Which of these 10 crystals of space group R3m comes to a band gap of 0.912 eV, within 0.080 eV? Each is calculated in turn with WC using Quantum ESPRESSO 7.5. The structures used here had first been relaxed with PBEsol. Each candidate's mean atomic mass is already available, as listed here.

| candidate | mean atomic mass (u) |
|---|---|
| Ga3InP4 | 56 |
| NaAsCO | 31 |
| GaBSb2 | 81 |
| SiGeSn2 | 85 |
| GaBP2 | 36 |
| HfVCN | 64 |
| Be3Hg2SeS4 | 64 |
| GaBAs2 | 58 |
| YCuSO | 50 |
| MgGaInO4 | 39 |

Among crystals of space group R3m, a higher mean atomic mass has mostly gone with a smaller band gap in earlier results, and the search uses this.

The calculation for GaBSb2, the first candidate, gives 0.000 eV.

Too low. The next candidate should have a lower mean atomic mass, so we take HfVCN (64 u). Its result is 0.000 eV.

This is too low, so a crystal with a lower mean atomic mass is next: Ga3InP4, with 56 u. It gives 0.970 eV.

This result lies within the tolerance, which identifies the crystal being searched for.